The question is at which strain along [11-20] under uniaxial stress the volume per atom of Sb8Te9 (R-3m) reaches 31.265 Å³, within 0.020 Å³. Calculations with PBE+D3(BJ) in VASP 6.6.1 answer it. Calculations are available only at -2, -1, 0, +1 and +2 %.

The first run, at +1 %, gives 31.393 Å³. The value so far is too high. Since stretching a crystal usually gives it more volume, the next setting is -1 %, which gives 31.203 Å³. By a linear estimate from the last two runs, the target lies at about -0.3 %. The nearest setting, 0 %, yields 31.302 Å³. The target of 31.265 Å³ lies between the results for the neighbouring settings -1 % and 0 %, yet neither comes within the tolerance. The closer is 0 %, with 31.302 Å³, and a straight line between the two results reaches the target at about -0.4 %.

Each run described above appears in the table below, in the order carried out.

| strain (%) | volume per atom (Å³) |
|---|---|
| 1 | 31.393 |
| -1 | 31.203 |
| 0 | 31.302 |